This section finds the thickness of a film with (100) faces giving CoB (Pnma) a surface energy of 2.723 J/m², within 0.010 J/m², using SevenNet-0 calculations in SevenNet 0.13.0. The data set contains runs at 5.2, 7.7, 10.3 and 12.9 Å and at no other settings.

A first calculation at 12.9 Å gives 2.468 J/m². The search started at an end of the setting range. That run gave a value below the target, so the remaining candidates all lie on one side of it. 10.3 Å is next and gives 2.483 J/m². The previous step was too small. Going further, to 5.2 Å, gives 2.728 J/m². This is within the tolerance, and the search ends.